Calculations with r2SCAN, carried out in VASP, are used to find the strain along [001] under uniaxial stress that brings the transverse strain of Li2Se (antifluorite) to −0.17 %, within 0.03 %. The data cover the settings -1.6, -0.8, +0.8 and +1.6 % and no others.

At −0.8 %, the starting point, the result is 0.16 %. Given that a crystal that is stretched in one direction usually shrinks across it, and that the present result is too high, the search continues with +0.8 %. The value there is −0.16 %. That result meets the target of −0.17 % within the tolerance, so no further runs are needed.